### Identifying, among films that contain tellurium, a crystal with a specified electron affinity

To find a crystal with an electron affinity of 4.163 eV, within 0.060 eV, among 13 films that contain tellurium, the candidates are calculated successively with HSE06 in VASP. These calculations start from structures that had already been relaxed with PBEsol. Previous calculations supply the following values of the band gap for the candidates.

| candidate | crystal structure | film | band gap (eV) |
|---|---|---|---|
| Sn2TeS(010) | Cm | 4.3 Å | 1.62 |
| Ag6TeO6(11-20) | R-3 | 5.1 Å | 1.05 |
| Y2TeO2(100) | I4/mmm | 3.9 Å | 2.03 |
| CdHg2Te2Se(010) | – | 14 Å, Se at the surface | 1.04 |
| MgZn2Te3(100) | – | 11 Å, Te at the surface | 2.82 |
| Cd2Hg3Te4Se(100) | Imm2 | 9.1 Å | 1.56 |
| Mg5Zn5Te6S4(110) | – | 11 Å, S at the surface | 2.41 |
| HgTe(11-20) | wurtzite | 11.5 Å | 1.22 |
| ZnTe(110) | zinc blende | 17.2 Å | 2.55 |
| Zn2CdTe2Se(11-20) | P3m1 | 6.4 Å | 2.50 |
| Pb3TeSeS(100) | I4mm | 8.7 Å | 1.23 |
| Ge2BiSbTe5(010) | Cm | 6.1 Å | 0.89 |
| In2Te5(100) | I4/m | 12.0 Å | 1.68 |

For films that contain tellurium, earlier results suggest that a larger band gap usually accompanies a smaller electron affinity, and the candidates are chosen with this in mind.

The first calculation, for CdHg2Te2Se(010), gives an electron affinity of 4.600 eV. Being too high, this value points to a crystal with a larger band gap. Cd2Hg3Te4Se(100), with 1.56 eV, is calculated next and gives 4.014 eV. To raise the result, the search moves to a smaller band gap, selecting Pb3TeSeS(100) (1.23 eV). The value obtained is 3.727 eV. The outcome for Pb3TeSeS(100) runs against the guiding tendency and takes the value further from the target. The band gap is therefore an imperfect guide, and the search goes on. To raise the result, the search moves to a smaller band gap, selecting Ag6TeO6(11-20) (1.05 eV). The value obtained is 4.459 eV. A linear estimate from the last two results suggests a band gap of roughly 1.12 eV. Among the candidates left, HgTe(11-20) (1.22 eV) is nearest, and its calculation yields 4.165 eV. Accordingly, this is the crystal that was looked for, and no further candidates need be examined.